This search looks for the pressure that gives Sr2FeI6 (Fm-3m) a mean nearest-neighbour distance of 2.714 Å, within 0.004 Å. All runs use LDA in VASP. Calculations can be done for 0, 2, 4 and 6 GPa and for no other settings.

Starting point: 0 GPa. Result: 2.791 Å. The value so far is too high. It is known that pressure usually brings the atoms closer together. So the next setting is 4 GPa. It gives 2.735 Å. The last two points on a straight line give about 5.5 GPa for the target. The run goes to 6 GPa, the nearest option, and gives 2.713 Å. This is within the tolerance. The search ends here.